Runs with PBEsol in VASP determine at which strain along [001] under uniaxial stress the mean nearest-neighbour distance of ZnSiAs2 (I-42d) comes to 2.3952 Å, within 0.0006 Å. No settings other than 0, +1.2, +2.4 and +3.6 % are available for runs.

First run at 0 %: 2.3874 Å. So far the result is too low, and because stretching a crystal usually moves its atoms apart, the search moves to +1.2 %: 2.3910 Å. The last two runs, joined by a straight line, put the target at about +2.6 %. The run at +2.4 %, nearest available, gives 2.3951 Å. The result is within the tolerance, and the search stops.